Using WC in SIESTA, we calculate the minimum direct gap of 11 crystals of space group C2/m one by one until a value of 0.4 eV, within 0.1 eV, turns up. The candidates and their formation energy, as found in earlier calculations, are these:

| candidate | formation energy (eV/atom) |
|---|---|
| Sr2MgB2O6 | -2.96 |
| TaAlO4 | -3.06 |
| LuScO3 | -3.61 |
| Sr2MgB2Se6 | -1.03 |
| LuAlO3 | -3.24 |
| Lu2ScAlO6 | -3.52 |
| Ba2LaSbO6 | -2.72 |
| Y2ScAlO6 | -3.59 |
| Ba2YTaO6 | -3.40 |
| Sr2MgB2S6 | -1.31 |
| Cs4NiPdSb4 | -0.48 |

Earlier results for crystals of space group C2/m point to a trend. A higher formation energy mostly comes with a smaller minimum direct gap, so we pick candidates accordingly.

The first candidate is Sr2MgB2Se6, with a minimum direct gap of 1.2 eV. That result is too high, so a crystal with a higher formation energy comes next: Cs4NiPdSb4, whose formation energy is -0.48 eV/atom. It gives 0.4 eV. This is the crystal we were looking for, so the search ends here.